Target minimum direct gap of CdGeP2 (I-42d): search over the biaxial strain in the (001) plane

The aim is to find the biaxial strain in the (001) plane at which the minimum direct gap of CdGeP2 (I-42d) reaches 0.62 eV within 0.01 eV. Each run uses PBEsol in CP2K 2026.2. Only the settings -1, -0.5, 0, +0.5 and +1 % are available for calculation.

Starting at 0 %, the result is 0.66 eV. The result is above the target. A second run at -0.5 % is needed to find the direction. It gives 0.70 eV. A linear estimate from the last two runs places the target near +0.50 %. The run at +0.5 %, the nearest available setting, gives 0.62 eV. The deviation from 0.62 eV is within the tolerance. In total, the search took three runs.